### Finding the thickness of a film with (10-10) faces that gives BN (wurtzite) the surface energy we want

Our goal here is a surface energy of 0.39 J/m² for BN (wurtzite), within 0.05 J/m². We vary the thickness of a film with (10-10) faces and calculate each setting with PBEsol in GPAW 26.7.0. The runs are limited to 4.4, 6.6, 8.8 and 11 Å, and nothing in between.

At 8.8 Å, our first calculation gives 2.29 J/m². We need a lower value but can't tell the direction from one run, so we check 11 Å. It gives 2.30 J/m². That step goes the wrong way, so we cross over to 6.6 Å, on the other side, and get 0.38 J/m². We are within the tolerance now, so we can stop. In total it takes three runs.

Here are all the runs we just went through, in the order we made them.

| thickness (Å) | surface energy (J/m²) |
|---|---|
| 8.8 | 2.29 |
| 11 | 2.30 |
| 6.6 | 0.38 |